# Searching among crystals of space group Imm2 for a chosen minimum optical phonon frequency

The question here is which of 14 crystals of space group Imm2 has a minimum optical phonon frequency of 219 cm⁻¹, to within 8 cm⁻¹. I calculated the minimum optical phonon frequency of the candidates one after another with r2SCAN, using the unnamed plane-wave code. The bulk modulus of every candidate is known from earlier calculations and is given in the following table.

```
candidate	bulk modulus (GPa)
Sr2Ca2Sb2O	43.64
LaYAl2O6	203.54
Ga2InSbAs2	56.85
NbMoN2	349.37
In3AsP2	64.63
YSc2In2N5	189.70
VWN2	379.21
In2AuSb3	47.24
ScGa2N3	174.88
Sr2Ca2Bi2O	38.99
ZnHg2Te3	42.83
TaNbBi2	120.74
Sr2Ca2As2O	53.38
LuYAl2O6	208.65
```

Within crystals of space group Imm2, earlier calculations show that the minimum optical phonon frequency mostly rises together with the bulk modulus, such that a higher bulk modulus means a higher minimum optical phonon frequency. The search followed this trend.

I started the search with Sr2Ca2Bi2O, whose minimum optical phonon frequency came out as 51 cm⁻¹. That is too low. Moving to a higher bulk modulus, I calculated VWN2, whose bulk modulus is 379.21 GPa, and found 236 cm⁻¹. Drawing a straight line through the two most recent points, I expect the target at a bulk modulus of roughly 347.95 GPa. I therefore calculated NbMoN2, whose bulk modulus of 349.37 GPa is the closest left, and obtained 218 cm⁻¹. This crystal is therefore the one I was looking for.